Among 10 crystals that contain gallium, we want one whose maximum zone-centre phonon frequency without LO shift is 445.3 cm⁻¹, within 7.0 cm⁻¹. The maximum zone-centre phonon frequency without LO shift is calculated for each candidate in turn, with r2SCAN in the unnamed code.

For each candidate, the mean nearest-neighbour distance from earlier calculations is listed below.

| candidate | structure | mean nearest-neighbour distance (Å) |
|---|---|---|
| Ga3AsP2 | P-4m2 | 2.382 |
| Al3Ga2P5 | I-4m2 | 2.368 |
| GaP | zinc blende | 2.361 |
| YV2GaO8 | I-4 | 1.798 |
| Al2Ga4Sb3As3 | P3m1 | 2.517 |
| AlGaCu2S4 | I-42m | 2.282 |
| CaGa2 | P6_3/mmc | 2.757 |
| AlGa3In2Sb6 | P3m1 | 2.687 |
| Ti2AlGa | Pmmm | 2.782 |
| AlGa2InP4 | Amm2 | 2.386 |

Earlier work on crystals that contain gallium gives a useful rule of thumb: larger mean nearest-neighbour distance, mostly lower maximum zone-centre phonon frequency without LO shift. That is what steers the next pick. Starting with Ti2AlGa, we get a maximum zone-centre phonon frequency without LO shift of 322.2 cm⁻¹. We fell short, so the next pick has a smaller mean nearest-neighbour distance. That is Al2Ga4Sb3As3, with 2.517 Å, giving 341.9 cm⁻¹. Too low. Next is GaP, whose mean nearest-neighbour distance is smaller at 2.361 Å, and it gives 359.6 cm⁻¹. The result is below target, so a smaller mean nearest-neighbour distance is called for. AlGaCu2S4 has 2.282 Å and comes out at 446.8 cm⁻¹. So this is the one, and the search ends here.